We searched for the share of Pb replaced by Sn at which CsPbF3 (cubic perovskite) had a lattice parameter a of 4.876 Å, allowing a deviation of 0.005 Å. All runs used SevenNet-0 in SevenNet. We could only run calculations at 0, 25, 75 and 100 %, so we limited the search to these settings.

At 75 %, the first calculation gave 4.828 Å. That was too low. To learn which way the value changed, we ran a second calculation at 25 %, which gave 4.878 Å. This was within the tolerance, so the search stopped here. If we interpolated between our runs, exactly 4.876 Å would come at about 27.0 %.